Which shear strain between [001] and [100] gives Al2GaInP4 (Pm) a band gap of 1.188 eV? We accept results within 0.005 eV. The calculations use VASP with LDA. The available settings are 0, +2.25, +4.5 and +6.75 %. Runs at any other setting are not possible.

We start at 0 %. The result is 1.218 eV. The first run used the setting at one end of the range, and its result was too high. Only settings on one side remain. The next run uses +4.5 % and gives 1.174 eV. Fit a straight line to the last two points. It predicts the target at about +3.1 %. So we try +2.25 %, which gives 1.199 eV. No setting meets the target. The target of 1.188 eV lies between the results for +2.25 % and +4.5 %, which are neighbours. Neither result is within the tolerance. The closest is +2.25 %, with 1.199 eV. A straight line between the two results reaches 1.188 eV at about +3.2 %.

The table below lists all runs in the order they were made.

```
strain (%)  band gap (eV)
0                   1.218
4.5                 1.174
2.25                1.199
```